**Searching over the biaxial strain in the (0001) plane to reach a target density for WMoSe4 (P-6m2)**

We searched for the biaxial strain in the (0001) plane at which WMoSe4 (P-6m2) had a density of 8.496 g/cm³, allowing a deviation of 0.010 g/cm³. All runs used LDA in GPAW. We could only run calculations at -0.75, 0, +0.75 and +1.5 %, so we limited the search to these settings.

As a starting point we chose +0.75 %. The result was 8.409 g/cm³. At this point the value was too low. We knew that stretching a crystal usually lowers its density, so we chose -0.75 % as the next setting, on the side that this pointed to. It gave 8.600 g/cm³. A linear estimate from the last two runs put the target near +0.07 %. We used 0 %, the closest setting we could take, and obtained 8.502 g/cm³. That was close enough, and the search ended here.